# Finding the biaxial strain in the (111) plane that sets the basal-plane Drude plasma energy of ZnCu (CsCl type)

For ZnCu (CsCl type), we search for the biaxial strain in the (111) plane that gives a basal-plane Drude plasma energy of 9.966 eV within 0.009 eV. The runs use r2SCAN in the unnamed code. The crystal structures were relaxed with PBEsol beforehand. Calculations are available only at -2, -1, +1 and +2 %.

The search begins at +2 %, with a result of 9.841 eV. The search began at an end of the available settings. That result falls short of the target. The next candidate is +1 %, on the only side left. It yields 9.901 eV.

A linear estimate from the last two runs gives about -0.1 %. We run at -1 %, the closest setting, and obtain 9.970 eV. This is within the tolerance of the target, so the search stops.